# Search among crystals of space group I4mm that contain phosphorus for a target maximum zone-centre phonon frequency without LO shift

This search looked among 10 crystals of space group I4mm that contain phosphorus for one with a maximum zone-centre phonon frequency without LO shift of 472.8 cm⁻¹, within 30.0 cm⁻¹. Candidates were calculated one after another using PET-OMat-S in UPET.

The table below lists the mean nearest-neighbour distance of the candidates, taken from earlier calculations.

```
candidate   mean nearest-neighbour distance (Å)
CaFe2AsP                                  2.397
AlIn2SbP2                                 2.616
SrPt2BiP                                  2.682
BaNi2AsP                                  2.500
In2BSbP2                                  2.360
BaFe2AsP                                  2.462
SrAg2BiP                                  2.837
GaIn6As2P5                                2.639
GaIn4As4P                                 2.709
Ca3VPO7                                   1.967
```

The choice of the next candidate was guided by earlier results for crystals of space group I4mm that contain phosphorus: in these, a larger mean nearest-neighbour distance was mostly found together with a lower maximum zone-centre phonon frequency without LO shift.

First, GaIn4As4P was calculated, giving 229.4 cm⁻¹. The result was below the target, and the next candidate was chosen with a smaller mean nearest-neighbour distance. This was BaNi2AsP (2.500 Å), which gave 321.6 cm⁻¹. This was too low, so a crystal with a smaller mean nearest-neighbour distance came next: In2BSbP2, with a mean nearest-neighbour distance of 2.360 Å. It gave 987.4 cm⁻¹. A straight line through the last two results put the target at a mean nearest-neighbour distance of about 2.468 Å. Of the crystals left, BaFe2AsP came nearest (2.462 Å), and it gave 397.8 cm⁻¹. A linear estimate from the last two results placed the target near a mean nearest-neighbour distance of 2.449 Å. The closest remaining candidate was CaFe2AsP, at 2.397 Å, which gave 400.3 cm⁻¹. The search ended without a match. Based on the results obtained and the rule that guided the search, the wanted crystal was expected to have a mean nearest-neighbour distance between 2.360 Å and 2.397 Å, but none of the untried candidates fell in that range. The closest result was that of CaFe2AsP, at 400.3 cm⁻¹.